**Al2CS (R3m): the thickness of a film with (11-20) faces that gives the wanted electron affinity**

Calculations with PBE in GPAW are used to find the thickness of a film with (11-20) faces at which Al2CS (R3m) has an electron affinity of 3.804 eV, to within 0.020 eV. No settings other than 3.5, 6.9, 10.4 and 13.8 Å were considered in the runs.

A first run at 13.8 Å gives 3.871 eV. A value that is too high was obtained in the first run, which used the extreme setting. Only one side is therefore left, and 6.9 Å is run next, giving 3.717 eV. The target lies between the results at 6.9 Å and 13.8 Å, so 10.4 Å, which lies between them, is tried next. It gives 3.817 eV. This result lies within the tolerance, so no further runs are made.